To find where the lattice parameter a of WMo3 (Immm) equals 3.1329 Å within 0.0010 Å, we vary the share of Mo replaced by Ta and calculate each setting with PBEsol in VASP 6.6.1. We compute this quantity only at 0, 3.7, 6.67 and 16.67 %.

We start at 6.67 % and obtain 3.1427 Å.

This is too high, and a single run does not show which way to go, so we add a second run at 0 %, which gives 3.1335 Å.

The result meets the tolerance, and no further runs are needed.